This search looks for the strain along [001] under uniaxial stress that brings the volume per atom of Pb6Te2Se3S (Pm) to 31.435 Å³ within 0.040 Å³. All runs use PET-OMat-S in UPET. At present, the calculations can be carried out at -3, -1.5, 0, +1.5 and +3 % only.

The first run, at 0 %, gives 31.264 Å³. So far the result is too low. It is known that stretching a crystal usually gives it more volume. Following this, the search moves to +1.5 % and obtains 31.450 Å³. Here the result falls within the tolerance around the target 31.435 Å³, and the search ends.